A crystal with the wanted minimum direct gap, picked from crystals that contain germanium

Which of these 8 crystals that contain germanium has a minimum direct gap of 0.48 eV, give or take 0.10 eV? We work through them one by one with r2SCAN runs in the unnamed code.

Earlier calculations give the mean nearest-neighbour distance for all candidates, collected in this table.

```
candidate           mean nearest-neighbour distance (Å)
Sc2Ge2O7 (C2/m)                                    1.80
ZnGeSe3 (R-3)                                      2.41
LiGe2BiO6 (P4/mmm)                                 2.01
YInSiGeO7 (P1)                                     1.77
Ge2N2O (Cmc2_1)                                    1.78
MgGePN (P3m1)                                      2.02
In2Ge3O6 (I4/mmm)                                  2.01
ZnAg2GeTe2Se2 (P1)                                 2.53
```

In earlier results for crystals that contain germanium, those with a larger mean nearest-neighbour distance mostly showed a smaller minimum direct gap. So we lean on the mean nearest-neighbour distance when choosing.

MgGePN goes first and gives 2.44 eV.

Too high, so we chose ZnGeSe3, with a larger mean nearest-neighbour distance of 2.41 Å. It gives 0.38 eV.

That settles it: this is the crystal we were looking for.